Among 12 crystals of space group Cm, one with a minimum direct gap of 0.389 eV within 0.070 eV is sought. PW91 calculations in GPAW 26.7.0 treat one candidate at a time. The crystal structures were relaxed beforehand with PBE.

For every candidate the mean atomic mass is available beforehand:

| candidate | mean atomic mass (u) |
|---|---|
| Al4AsP3 | 34.5 |
| LuGa3O6 | 48.0 |
| Sc2AlGaN4 | 30.3 |
| ZnCd3Se4 | 89.8 |
| AlGa2SbAs2 | 73.0 |
| ZnCd3S4 | 66.4 |
| ZnCd3Te4 | 114.1 |
| ScAl2GaN4 | 28.1 |
| Cd2TeS | 96.1 |
| SiGe | 50.4 |
| AlGa2InP4 | 50.6 |
| Ge2Bi2Te5 | 133.5 |

Within crystals of space group Cm, earlier data link a higher mean atomic mass with a smaller minimum direct gap in most cases. This guides the choice, and the rule is not applied beyond crystals of space group Cm. The search begins with ZnCd3Se4, whose minimum direct gap comes out at 0.582 eV. Above target, so a higher mean atomic mass is needed. ZnCd3Te4, at 114.1 u, gives 0.654 eV. ZnCd3Te4 goes against the expected trend and lands further from the target. The mean atomic mass alone does not decide, and the search goes on. The next candidate, Ge2Bi2Te5, has a higher mean atomic mass of 133.5 u and gives 0.358 eV. The value lies within the tolerance, so this crystal is the answer to the search.